**Crystals that contain lithium: selection by lattice thermal conductivity at 300 K**

This report covers a search among 12 crystals that contain lithium for a lattice thermal conductivity at 300 K of 10.3 W/(m K) within 0.3 W/(m K). Each candidate is calculated separately with PBEsol in GPAW. Table of Debye temperatures for all candidates, taken from earlier calculations:

| candidate | structure | elastic Debye temperature (K) |
|---|---|---|
| Li6BiSb | Pmmn | 302.19 |
| NaLi7Se4 | P-43m | 346.89 |
| LiBePS4 | I-4 | 371.42 |
| KLi2Sb | Heusler | 269.93 |
| Li4SeS | R-3m | 457.27 |
| LiZnP | half-Heusler | 507.95 |
| LiScS2 | R-3m | 487.35 |
| Li2Se | antifluorite | 380.73 |
| BaLiBi | P-6m2 | 187.39 |
| NaLiTe | P4/nmm | 232.72 |
| Na7LiSe4 | P-43m | 266.82 |
| KLiZnTe2 | I-4m2 | 174.95 |

Among crystals that contain lithium, a higher Debye temperature has mostly gone with a higher lattice thermal conductivity at 300 K in earlier results, and the search uses this to choose the next candidate. Run 1: NaLiTe, 2.4 W/(m K). Since the result is below target, LiZnP is chosen for its higher Debye temperature of 507.95 K. It gives 10.4 W/(m K). That matches the target of 10.3 W/(m K), so this crystal is the one sought. The search is complete after two runs.